Locating the pressure at which MoTe2O9 (P-3m1) reaches a target mean nearest-neighbour distance

At which pressure does the mean nearest-neighbour distance of MoTe2O9 (P-3m1) reach 1.896 Å, within 0.002 Å? This is answered with PET-OMAD-S calculations in UPET 0.3.1. The available settings are limited to 0, 5, 10 and 15 GPa.

Run 1 at 0 GPa yields 1.914 Å. The last result was too high. Given that pressure usually brings the atoms closer together, 5 GPa is chosen next. It yields 1.897 Å. The result lies within tolerance. Total: two runs.